This section determines, by GLLB-SC calculations in GPAW, the pressure for which the minimum direct gap of MgZnSe2 (P6_3mc) is 3.23 eV, within 0.02 eV. Structural relaxation preceded these calculations and was performed with LDA. No settings other than 0, 2, 4 and 8 GPa are accessible to calculation.

Starting at 0 GPa, the calculation gives 3.10 eV.

The value from the first run was too low, and that run already used an extreme setting. So the search can only go one way. 4 GPa comes next and gives 3.35 eV.

A linear estimate from the last two runs places the target near 2.1 GPa. The closest available setting is 2 GPa, which gives 3.23 eV.

This result lies within the tolerance, and the search ended.